# Search among crystals of space group R-3m that contain carbon for a target minimum direct gap

Task: find which of 9 crystals of space group R-3m that contain carbon has a minimum direct gap of 2.1 eV, within 0.1 eV. The minimum direct gap is calculated for one candidate at a time with r2SCAN in the unnamed plane-wave code. The candidates and their formation energies, as obtained in earlier calculations, are listed here.

| candidate | formation energy (eV/atom) |
|---|---|
| Al4C3 | -0.2717 |
| Ga4C3 | 0.4126 |
| Ca3MgC4N8 | -0.9649 |
| B4C | -0.0711 |
| CdCN2 | -0.0484 |
| MgSn3C4N8 | -0.0052 |
| MgCN2 | -0.7817 |
| SiC | 0.0265 |
| MgZn3C4N8 | -0.2876 |

Among crystals of space group R-3m that contain carbon, a higher formation energy has mostly gone with a smaller minimum direct gap in earlier results, and the search uses this to choose the next candidate.

MgCN2 is calculated first and gives 5.2 eV. Since the result is above target, Ga4C3 is chosen for its higher formation energy of 0.4126 eV/atom. It gives 1.5 eV. The value falls short of the target. Next is SiC, which has a lower formation energy (0.0265 eV/atom). Result: 2.1 eV. The search ends with SiC, which gives 2.1 eV. Three runs were needed.